Among 12 point defects in crystals that contain aluminium, we look for a substitution energy of 2.207 eV within 0.100 eV, calculating one candidate after another with PBE in VASP.

Earlier calculations already provide the distance to the site's neighbours for every candidate, listed here.

```
candidate   crystal structure                                                                defect  mean distance to neighbours (Å)
MgAlAg2               Heusler                                            Au-doped, cell of 32 atoms                            2.795
GaAlN2                   C222   Pb-doped, −0.5% biaxial strain in the (110) plane, cell of 32 atoms                            2.254
Al3GaIn2N6               P3m1                                            Cd-doped, cell of 48 atoms                            2.205
CaAl2             cubic Laves                                            Zn-doped, cell of 24 atoms                            2.816
Al3GaInAs5                R3m                                            Ge-doped, cell of 40 atoms                            2.567
AlIn2AsP2                P3m1  Zn-doped, +1.5% biaxial strain in the (0001) plane, cell of 24 atoms                            2.497
Al3GaSb4                  R3m                                            Pb-doped, cell of 32 atoms                            2.942
Al6As3P2N                P31m                                            Sn-doped, cell of 36 atoms                            2.349
Al5GaAs3P3                 Cm                                            Sb-doped, cell of 24 atoms                            2.601
RbLaAl2As2                 Pm                                            Pb-doped, cell of 24 atoms                            2.932
AlAgSe2                 I-42d                                            Sn-doped, cell of 32 atoms                            2.723
Al2PN                    P3m1                                            Hg-doped, cell of 36 atoms                            2.481
```

The choice is guided by earlier results for point defects in crystals that contain aluminium: where the distance to the site's neighbours is larger, the substitution energy is mostly lower.

The first candidate is Pb-doped GaAlN2, and its substitution energy comes out as 6.339 eV. Too high. The next choice is Zn-doped CaAl2, whose distance to the site's neighbours of 2.816 Å is larger, and its result is 0.211 eV. From the last two results, a linear estimate points to a distance to the site's neighbours of roughly 2.633 Å. Among those left, Sb-doped Al5GaAs3P3 is closest with 2.601 Å. It returns 0.855 eV. Since the value is below the target, we turn to Sn-doped Al6As3P2N, with a smaller distance to the site's neighbours of 2.349 Å. It returns 2.273 eV. That meets the target of 2.207 eV within the tolerance. The search ends here, after four runs.